Our aim was to find a candidate among 13 crystals of space group Fmm2 with a density of states near the Fermi level within 0.030 states/eV per atom of 0.983 states/eV per atom. The calculations were done one crystal at a time in Quantum ESPRESSO with PBE.

We start from the volumes per atom of the candidates, which were calculated before:

| candidate | volume per atom (Å³) |
|---|---|
| Mn3CoB2 | 8.805 |
| MnFe4Co2 | 11.383 |
| TaWMo | 16.619 |
| Cu2PbP2Cl2 | 23.495 |
| FeNi3B2 | 8.870 |
| FePt3B2 | 11.808 |
| CoNi3B2 | 8.750 |
| Al3SbAs2P2 | 24.261 |
| Cu2SnP2Cl2 | 22.777 |
| Ba2Ru2N3F3 | 19.725 |
| Cu2GeP2Cl2 | 21.189 |
| NbWMoSi6 | 13.986 |
| CdRh2Pb3 | 21.995 |

Previous results for crystals of space group Fmm2 suggest that the volume per atom and the density of states near the Fermi level tend to move in opposite directions: a larger volume per atom mostly means a lower density of states near the Fermi level. We let this guide our choice. We started with Cu2PbP2Cl2, which gives 0.334 states/eV per atom. This is too low, so next we tried a crystal with a smaller volume per atom: MnFe4Co2, whose volume per atom is 11.383 Å³. It gives 0.975 states/eV per atom. This matches 0.983 states/eV per atom within the tolerance, so the search is over.